To find where the mean nearest-neighbour distance of ZnTe (zinc blende) comes to 2.7322 Å, within 0.0090 Å, we vary the share of Zn replaced by Hg and calculate each setting with PBEsol in SIESTA. We can compute the crystal only at 0, 25, 50, 75 and 100 %.

The search opens at 25 % with a result of 2.6829 Å. The value falls short, but a single point gives no direction. A second run at 75 % yields 2.7308 Å. This result lies close enough to the target of 2.7322 Å, and the search ends after two runs.